The question here is which of 15 crystals of space group Pnma has a minimum direct gap of 4.88 eV, within 0.20 eV. The minimum direct gap is calculated one candidate at a time with mBJ in VASP. Before these calculations, all structures were relaxed with PBEsol. To guide the choice, the table below gives the known mean atomic mass of every candidate.

| candidate | mean atomic mass (u) |
|---|---|
| MgSiO3 | 20 |
| Al2SiO5 | 20 |
| K3LiGe4 | 52 |
| Al2O3 | 20 |
| PbZrO3 | 69 |
| CdSnO3 | 56 |
| Cs3LiGe4 | 87 |
| CsCNO | 44 |
| K2S | 37 |
| Cs2S | 99 |
| CsSeCN | 59 |
| ScAlO3 | 24 |
| CsCSN | 48 |
| Ca3AsN | 42 |
| Na2S | 26 |

Among crystals of space group Pnma, a higher mean atomic mass has mostly gone together with a smaller minimum direct gap in earlier results. The search uses this as a guide.

The search begins with PbZrO3. Its calculated minimum direct gap is 3.56 eV.

To bring the value up, we go to a lower mean atomic mass. The candidate K3LiGe4, at 52 u, gives 1.85 eV.

The step to K3LiGe4 increased the distance to the target. Clearly the mean atomic mass does not account for everything, so we continue. Since the value is too low, the next candidate is MgSiO3, with a lower mean atomic mass of 20 u. Its result is 7.33 eV.

Following a straight line through the last two results, the target should lie near a mean atomic mass of 34 u. The closest remaining candidate, K2S at 37 u, gives 4.85 eV.

This is the crystal that was looked for, so the search ends here.